I am looking for the pressure at which the lattice parameter a of InAuSeS (R3m) comes to 3.87 Å (within 0.01 Å), using PBE in CP2K 2026.2. I have set up calculations at 0, 2, 4 and 6 GPa only. Settings between these values are not possible.

My first calculation was at 0 GPa. The result is 3.96 Å. The value so far was too high. Since pressure usually shortens the lattice parameters, I moved to 4 GPa, on the side this points to, and obtained 3.90 Å. Fitting a line to the last two runs puts the target at about 6.0 GPa, so I went to 6 GPa as the nearest setting. It gives 3.87 Å. Since this is within the tolerance, no further runs were needed.